## Looking through crystals of space group Cm for the right density

Target: a density of 7.800 g/cm³, within 0.050 g/cm³, among 10 crystals of space group Cm. Each candidate is calculated separately with r2SCAN+rVV10 in VASP 6.6.1. Known mean atomic mass for all candidates:

| candidate | mean atomic mass (u) |
|---|---|
| Sc6Sn3Te11Se | 100 |
| Sn8Te5S3 | 105 |
| In2SeS | 85 |
| AlGa5PN5 | 40 |
| TaWMo2Se8 | 99 |
| Al3AsSeS2 | 43 |
| ZrMo2S6 | 53 |
| ReMo2S6 | 63 |
| NbMo2S6 | 53 |
| Mg2Ge2Te3Se3 | 81 |

Among crystals of space group Cm, a higher mean atomic mass has mostly gone with a higher density in earlier results, so the search uses that as a guide.

Candidate 1 is AlGa5PN5, with a density of 5.290 g/cm³. Too low. Going to a higher mean atomic mass, I picked TaWMo2Se8 (99 u), which gives 7.809 g/cm³. That matches the target of 7.800 g/cm³, and the search is done after two runs.